Goal of this workflow: among 12 crystals of three elements, find one whose maximum zone-centre phonon frequency without LO shift is within 30.00 cm⁻¹ of 590.32 cm⁻¹. The candidates are calculated one at a time in UPET at the PET-MAD-S 1.6 level.

We already have the mean atomic mass of all candidates. Here it is:

<table>
<tr><th>candidate</th><th>structure</th><th>mean atomic mass (u)</th></tr>
<tr><td>ZrCrO5</td><td>Pm</td><td>31.9</td></tr>
<tr><td>GeSb2S4</td><td>I-4m2</td><td>63.5</td></tr>
<tr><td>Hf2TaC3</td><td>P-3m1</td><td>95.7</td></tr>
<tr><td>Ga2PN</td><td>P3m1</td><td>46.1</td></tr>
<tr><td>Tl2IBr</td><td>P4/mmm</td><td>153.9</td></tr>
<tr><td>ZrTiC2</td><td>I4_1/amd</td><td>40.8</td></tr>
<tr><td>Be2CdGe2</td><td>P4/nmm</td><td>55.1</td></tr>
<tr><td>ScNbH2</td><td>Pmmm</td><td>35.0</td></tr>
<tr><td>Al2CuAg</td><td>Imm2</td><td>56.3</td></tr>
<tr><td>ZnAl6Pd</td><td>Pmmm</td><td>41.7</td></tr>
<tr><td>HfTiSe4</td><td>Cmmm</td><td>90.4</td></tr>
<tr><td>LiIn2Ge</td><td>Heusler</td><td>77.3</td></tr>
</table>

Previous results for crystals of three elements show maximum zone-centre phonon frequency without LO shift mostly decreasing as mean atomic mass increases, so the candidates are chosen with that in mind. We start with GeSb2S4, which gives 227.51 cm⁻¹. That is too low, so we move to a crystal with a lower mean atomic mass: ZrCrO5, at 31.9 u. It gives 858.68 cm⁻¹. A linear estimate from the last two results points to a mean atomic mass of roughly 45.3 u. We take Ga2PN, at 46.1 u the nearest one left, and obtain 573.44 cm⁻¹. This is the crystal we were looking for, and the search ends here.